Calculations with WC in GPAW determine the biaxial strain in the (001) plane at which GaHO2 (Pmn2_1) has a minimum direct gap of 3.24 eV, to within 0.04 eV. Structures: relaxed with r2SCAN prior to these calculations. Runs are available only at -1, 0, +1 and +2 %.

Run 1 at -1 % yields 3.53 eV.

Run one sat at the edge of the available settings and came out too high. With one side left to search, +1 % is next. Result: 3.14 eV.

Target between -1 % and +1 %. Intermediate run at 0 %: 3.33 eV.

Settings 0 % and +1 % are neighbours, and the target 3.24 eV falls between their results. Both lie outside the tolerance, so no setting is accepted. 0 % comes closest, with 3.33 eV. By linear interpolation the target corresponds to roughly +0.5 %.